We look for the pressure that gives Mg2SiSnN4 (C2) a minimum direct gap of 3.81 eV, within 0.03 eV. Each run is an HSE06@PBE calculation in GPAW. A separate method, r2SCAN, was used earlier to relax the crystal structures. Runs were possible at a fixed set of settings only. These were 0, 4, 8, 12 and 16 GPa.

At 12 GPa, the calculation gives 3.96 eV. That is too high. One run does not show which way to go, so we try 4 GPa. It gives 3.70 eV. Draw a straight line through the last two points. It reaches the target near 7.4 GPa. At 8 GPa, the nearest option, the result is 3.83 eV. That meets the target of 3.81 eV, so the search is over.